The question addressed here is which of 9 films with (111) faces that contain chlorine has a band gap of 6.1 eV, within 0.2 eV. The band gap is calculated with r2SCAN in VASP, one candidate at a time. The mean nearest-neighbour distance of each candidate is known from earlier calculations and is listed below.

| candidate | crystal structure | film | mean nearest-neighbour distance (Å) |
|---|---|---|---|
| Rb2SnCl6(111) | Fm-3m | 5.8 Å | 2.6641 |
| BaCl2(111) | fluorite | 17.1 Å | 3.1633 |
| Rb2PdCl6(111) | Fm-3m | 17.1 Å | 2.5850 |
| Cs2SnCl6(111) | Fm-3m | 11.9 Å | 2.7201 |
| Si3Cl(111) | – | 9 Å, H-capped, Cl at the surface | 2.2059 |
| CaCl2(111) | fluorite | 11.5 Å | 2.9006 |
| Cs2TeCl6(111) | Fm-3m | 12.0 Å | 2.8009 |
| Rb2TeCl6(111) | Fm-3m | 12.2 Å | 2.7621 |
| Rb2SbCl6(111) | Fm-3m | 5.8 Å | 2.7175 |

Earlier results for films with (111) faces that contain chlorine show that those with a larger mean nearest-neighbour distance mostly have a larger band gap. This guides the choice of candidates. The first candidate is Rb2TeCl6(111), whose band gap comes out as 2.9 eV. This is too low, so a crystal with a larger mean nearest-neighbour distance is taken next: BaCl2(111), whose mean nearest-neighbour distance is 3.1633 Å. It gives 6.1 eV. The target is reached with BaCl2(111), whose calculated value is 6.1 eV, after two runs.